# Progress report: pressure and the density of Si3Ge2Sn3C4 (P3m1)

The aim of this search is the pressure that brings the density of Si3Ge2Sn3C4 (P3m1) to 5.4 g/cm³ within 0.1 g/cm³. All runs use PBE in VASP. For this question I am limited to the settings 0, 5, 10 and 20 GPa, and I cannot place runs between them.

My first calculation was at 0 GPa. The result is 5.2 g/cm³.

The value so far was too low. Since pressure raises the density, I moved to 10 GPa, on the side this points to, and obtained 5.7 g/cm³.

From a straight line through the two most recent points, the target should be near 4.0 GPa. Running at 5 GPa, the closest available setting, gives 5.5 g/cm³.

That result, 5.5 g/cm³ at 5 GPa, is close enough to 5.4 g/cm³, and the search ends here after three runs.